At which biaxial strain in the (11-20) plane does the strain normal to the plane of GaInO3 (R3c) reach -1.3 %, within 0.1 %? We answer this with r2SCAN calculations in VASP. Runs are possible only at -1.6, -0.8, +0.8 and +1.6 %.

First run: -1.6 %, giving 1.3 %. So far the value is too high. We know that a crystal that is stretched in a plane usually gets thinner across it. The search therefore moves to -0.8 % and obtains 0.6 %.

A straight line through the last two runs reaches the target at about +1.37 %. The nearest available setting is +1.6 %. It gives -1.3 %. The target is met within the tolerance, and the search is complete.